## Matching a target mean nearest-neighbour distance within a set of crystals of space group P31m that contain sulfur

We sought, among 11 crystals of space group P31m that contain sulfur, one with a mean nearest-neighbour distance of 2.5280 Å, within 0.0050 Å. The mean nearest-neighbour distance was calculated for one candidate at a time, using PET-MAD-S 1.6+D3(BJ) in UPET.

The table below lists the known mean atomic mass of each candidate.

```
candidate	mean atomic mass (u)
GeSn2Se3S3	71.46
Cs4Au6S5	124.92
Ga6In6TeSe9S2	83.74
Al4Te2SeS	59.27
Mg3Cd3TeS5	58.17
Mg3Cd3Te5S	90.02
Ga2In2TeSeS2	79.97
Ga12Te9Se2S	90.63
Zn2Cd2TeSe2S	84.15
Ga12Te9SeS2	88.67
Ge2SnSe3S3	66.34
```

For crystals of space group P31m that contain sulfur, earlier results indicate that the mean nearest-neighbour distance is mostly larger where the mean atomic mass is higher. This served as a guide in the search.

With Ge2SnSe3S3 as the first candidate, the mean nearest-neighbour distance is 2.4987 Å. With the value below the target, we turned to GeSn2Se3S3, whose mean atomic mass is higher at 71.46 u, giving 2.5256 Å. No other candidates were needed, because this crystal meets the target of 2.5280 Å within the tolerance.